Here the Debye temperature of Cd4TeSe2S (Pmm2) should come out at 222.35 K, within 4.00 K. The unknown is the share of Cd replaced by Zn. We search for it with PET-MAD-S 1.6 runs in UPET 0.3.1. We can only run the calculations at 25, 50, 75 and 100 %.

The first run is at 25 %. It gives 202.05 K. The first setting was the outermost one available. Its value was too low. So the remaining choices all lie on one side. We try 75 % next and obtain 248.49 K. On a straight line through the last two results, the target lies at about 47 %. At 50 %, the nearest available setting, we get 223.83 K. That is close enough to 222.35 K. The search stops after three runs.